Search among crystals that contain silicon for a specified volume per atom

Target: a volume per atom of 15.1 Å³, within 0.7 Å³, among 11 crystals that contain silicon. Each candidate is calculated in turn with PET-OMAD-S in UPET 0.3.1.

Each candidate's mean atomic mass is available beforehand, as listed here.

| candidate | mean atomic mass (u) |
|---|---|
| Hf4Si3Ge (Cmmm) | 109 |
| AlSi (Cmmm) | 28 |
| TiSiC (I-4m2) | 29 |
| Si3GeC2 (I-4m2) | 30 |
| Cs2SiF6 (Fm-3m) | 45 |
| Ba4Mg2In2Si3Ge (Fmm2) | 82 |
| SiPb2 (Imm2) | 147 |
| MgScZr6Si8 (C2) | 53 |
| SiGeC (P3m1) | 38 |
| NbIrSi (Pnma) | 104 |
| ZnSiO3 (R-3) | 28 |

As earlier results for crystals that contain silicon show, a higher mean atomic mass usually means a larger volume per atom. Candidates are chosen with this in mind.

First up is Ba4Mg2In2Si3Ge, at 29.8 Å³. With the result too high, the search moves to AlSi, whose mean atomic mass is 28 u, a lower value. It yields 15.3 Å³. This is the crystal the search was looking for, so it ends here.